This search looks for the strain along [001] under uniaxial stress at which the transverse strain of ZrMoSi4 (P2) comes to −0.149 %, within 0.030 %, using LDA in CP2K. The search is limited to the settings -1.6, -0.8, +0.8 and +1.6 %.

The search begins at +1.6 %, with a result of −0.315 %. The current result is too low, and a crystal that is stretched in one direction usually shrinks across it. The next run therefore uses −0.8 % and yields 0.160 %. From a linear estimate on the last two points, the target lies at about +0.76 %. The run at the nearest setting, +0.8 %, gives −0.159 %. The target of −0.149 % is met within the tolerance, so no further run is needed.